Among 9 crystals that contain niobium, we search for one with a net spin moment per atom of 0.039 μB within 0.006 μB. Candidates are computed one by one using PBE in CP2K. Before the present calculations, each structure was relaxed with PBE+D3(BJ). For each candidate, the density of states near the Fermi level from earlier calculations is shown below.

```
candidate  structure  DOS within 0.2 eV of the Fermi level (states/eV per atom)
NbFeS4         P-6m2                                                       0.92
NbVAs2Br2         Cm                                                       0.66
NbVS4          P-6m2                                                       0.93
NbReSe2S2       P3m1                                                       0.73
NbFeS4          P3m1                                                       1.11
NbVSnS6           Cm                                                       0.39
NbVSe2S2       P-6m2                                                       0.70
NbReS4         P-6m2                                                       0.71
NbCrS4            Cm                                                       0.43
```

Among crystals that contain niobium, a higher density of states near the Fermi level has mostly gone with a smaller net spin moment per atom in earlier results. The choice of candidates follows this trend.

Starting with NbFeS4 (P-6m2) yields 0.000 μB. Since the value is too low, NbReSe2S2 is tried next, having a lower density of states near the Fermi level of 0.73 states/eV per atom. It yields 0.036 μB. Since this agrees with the target of 0.039 μB, the search ends with this crystal.